Search among crystals of space group P-3m1 for a specified mean nearest-neighbour distance

Among 9 crystals of space group P-3m1, the one with a mean nearest-neighbour distance of 2.184 Å, within 0.030 Å, was sought. The mean nearest-neighbour distance was calculated for one candidate at a time at the PET-OMAD-S+D3(BJ) level with UPET 0.3.1. The following table gives the known mean atomic mass for each candidate.

| candidate | mean atomic mass (u) |
|---|---|
| MoTeSe | 100.84 |
| MgAl2SiO6 | 20.23 |
| BaAg2S2 | 83.44 |
| MoSeS | 68.99 |
| WTeS | 114.50 |
| Mg4H2O5 | 16.29 |
| MoTeS | 85.20 |
| CaZn2As2 | 64.14 |
| Sc2InN3 | 41.13 |

Earlier results for crystals of space group P-3m1 show that those with a higher mean atomic mass mostly have a larger mean nearest-neighbour distance. This trend was used to guide the choice of candidates.

For CaZn2As2, the first candidate, the mean nearest-neighbour distance was calculated as 2.563 Å. A crystal with a lower mean atomic mass was required, since the result was too high. For Mg4H2O5, with 16.29 u, the calculation yielded 1.682 Å. Fitting a straight line to the last two results pointed to a mean atomic mass of about 43.56 u. Next was Sc2InN3, with 41.13 u, the nearest available. Result: 2.229 Å. The result lay above the target. Accordingly, a candidate with a lower mean atomic mass was selected, namely MgAl2SiO6 (20.23 u), which gave 1.797 Å. The search was ended without a match after four runs. From the results obtained and the rule used to guide the search, the wanted crystal would be expected to have a mean atomic mass between 20.23 u and 41.13 u, but none of the untried candidates falls within this interval. The closest value was found for Sc2InN3, at 2.229 Å.